For SrCa3Zn2N4 (Amm2), the biaxial strain in the (001) plane is sought at which the band gap amounts to 0.717 eV, with a tolerance of 0.009 eV. Calculations with PBEsol in VASP serve to find it. The settings open to calculation are restricted to -0.75, 0, +0.75 and +1.5 %.

The first run, at 0 %, gives 0.688 eV.

This falls short of the target, but one run alone does not reveal how the value responds to the setting. A second run at +0.75 % gives 0.735 eV. Neither 0 % nor +0.75 % gives a result within the tolerance, even though these two neighbouring settings bracket the target of 0.717 eV. The closer of the two is +0.75 %, with 0.735 eV. By linear interpolation, the target would be met at about +0.46 %.